Target: a minimum direct gap of 4.45 eV (tolerance 0.02 eV) for ZrHfO4 (P-4m2), adjusted through the biaxial strain in the (001) plane. Method: PBE, CP2K. Calculations are available only at -1.5, -0.75, 0, +0.75 and +1.5 %.

A first run was made at 0 %. It gives 4.35 eV.

Too low. With only one run, the direction is unknown, so +1.5 % was tried next. The result is 4.09 eV.

The last two results, connected by a straight line, meet the target at about −0.58 %. At −0.75 %, the closest available setting, the result is 4.40 eV.

The value approached the target but did not reach it. The next run, at −1.5 %, yields 4.45 eV.

This value lies within the tolerance of the target, and the search stops here.